**Matching a required mean nearest-neighbour distance within a set of crystals that contain hydrogen**

Our goal is a crystal with a mean nearest-neighbour distance of 1.595 Å, allowing 0.009 Å either way. There are 11 crystals that contain hydrogen to choose from, and each calculation, done with HSE06+D3(BJ) in the unnamed code, covers one of them. We already know the mean atomic mass of every candidate, as listed below.

```json
[
  {"candidate": "H4C4NO", "structure": "C2/c", "mean atomic mass (u)": 8.21},
  {"candidate": "HSeC2", "structure": "C2/c", "mean atomic mass (u)": 26.00},
  {"candidate": "As2TeH4C", "structure": "P2_1/c", "mean atomic mass (u)": 36.69},
  {"candidate": "H3C4S", "structure": "P2_1/c", "mean atomic mass (u)": 10.39},
  {"candidate": "CuH12C4N20F2", "structure": "P4nc", "mean atomic mass (u)": 11.33},
  {"candidate": "CuH12C4Br2N20", "structure": "P4nc", "mean atomic mass (u)": 14.45},
  {"candidate": "H2C6S2I2O", "structure": "P-1", "mean atomic mass (u)": 31.38},
  {"candidate": "SnH9C3I", "structure": "P2_1/m", "mean atomic mass (u)": 20.77},
  {"candidate": "CdH6C2", "structure": "P2_1/c", "mean atomic mass (u)": 15.83},
  {"candidate": "H5C9SClO", "structure": "P-1", "mean atomic mass (u)": 11.57},
  {"candidate": "H4C9N2O", "structure": "C2/m", "mean atomic mass (u)": 9.76}
]
```

This trend holds for crystals that contain hydrogen in earlier results: a higher mean atomic mass mostly comes with a larger mean nearest-neighbour distance. It helps us decide which candidate to try. As a first try we take CdH6C2. The calculated mean nearest-neighbour distance is 1.206 Å. Being below the target, the result points to a higher mean atomic mass. For As2TeH4C (mean atomic mass 36.69 u), the calculation gave 1.594 Å. So this crystal is the one we were looking for.